## Adjustment of pressure to meet a mean nearest-neighbour distance specification for TeBr2 (rutile)

Question: at which pressure does the mean nearest-neighbour distance of TeBr2 (rutile) reach 2.754 Å, within 0.001 Å? Calculations with r2SCAN+D3(BJ) in GPAW are used to answer it. Only the following settings can be checked: 0, 1, 2 and 4 GPa.

Starting at 1 GPa yields 2.769 Å.
So far the value is too high, and pressure usually brings the atoms closer together. On that basis 2 GPa is next. Outcome: 2.763 Å.
The next setting comes from a straight line through the last two runs, which hits the target at roughly 3.5 GPa. Nearest available is 4 GPa, with 2.754 Å.
This lies within tolerance of the target of 2.754 Å, and the search ends after three runs.